Target: an ionisation energy of 3.1 eV, within 0.1 eV, among 9 films that contain nitrogen. Each candidate is calculated in turn with PBE in Quantum ESPRESSO 7.5.

Earlier calculations give the following values of mean nearest-neighbour distance for the candidates.

```
candidate,crystal structure,film,mean nearest-neighbour distance (Å)
Al4N3F3(100),C2,8.2 Å,1.86
SiGeN2O(100),P2_1,9.7 Å,1.69
Y2ScInN4(11-20),R-3m,6.8 Å,2.16
Sr2NF(11-20),R-3m,5.7 Å,2.47
Sc2AlInN4(11-20),P3m1,8.7 Å,1.99
CdGeN2(11-20),R3m,10.0 Å,1.93
Ga3AsPN(11-20),P3m1,3.7 Å,2.12
ScAlGaN3(11-20),P3m1,6.1 Å,1.93
ScInN2(10-10),R-3m,3.8 Å,2.13
```

Previous results for films that contain nitrogen indicate that a larger mean nearest-neighbour distance mostly comes with a lower ionisation energy. Candidates were chosen with this in mind.

For SiGeN2O(100), taken first, the ionisation energy is 6.7 eV.

Since the last value exceeds the target, a candidate with a larger mean nearest-neighbour distance is chosen. Y2ScInN4(11-20) (2.16 Å) gives 3.6 eV.

To bring the result down, Sr2NF(11-20) is calculated next, with a larger mean nearest-neighbour distance of 2.47 Å. It gives 2.5 eV.

Between 2.16 Å and 2.47 Å is where the mean nearest-neighbour distance of the wanted crystal is expected to lie, according to the results obtained and the rule followed. No untried candidate is found there, so the search is ended without a match. Of the crystals computed, Y2ScInN4(11-20) came closest, at 3.6 eV. In total, three runs were made.